Target: a maximum zone-centre phonon frequency without LO shift of 212.7 cm⁻¹, within 30.0 cm⁻¹, among 8 crystals of space group P4/mmm. Each candidate is calculated with PBE in VASP, one after the other. For each candidate, the bulk modulus is already known from earlier calculations:

| candidate | bulk modulus (GPa) |
|---|---|
| CsAgF2 | 30.35 |
| YSc2GaN4 | 173.48 |
| YInN2 | 150.99 |
| RbKIBr | 11.05 |
| TiAlIr2 | 229.49 |
| Cs2GePbI6 | 15.81 |
| HfAl2GeO6 | 200.61 |
| SrTiAl2O6 | 183.86 |

In crystals of space group P4/mmm, the maximum zone-centre phonon frequency without LO shift is mostly higher when the bulk modulus is higher, as earlier results show. The search uses this trend to pick candidates.

The search starts with SrTiAl2O6, which gives 868.1 cm⁻¹.

To lower the result, the search moves to a lower bulk modulus, choosing RbKIBr (11.05 GPa). Its result is 102.1 cm⁻¹.

Linear estimate from the last two results: a bulk modulus of about 36.00 GPa. Nearest candidate left: CsAgF2, with 30.35 GPa, giving 257.2 cm⁻¹.

Drawing a straight line through the last two results places the target near a bulk modulus of 24.81 GPa. Next is Cs2GePbI6 (15.81 GPa), which gives 107.9 cm⁻¹.

The search ends without a match. Based on the results so far and the rule that guided the search, the wanted crystal should have a bulk modulus between 15.81 GPa and 30.35 GPa, but none of the untried candidates falls in this range. The closest result came from CsAgF2, with 257.2 cm⁻¹.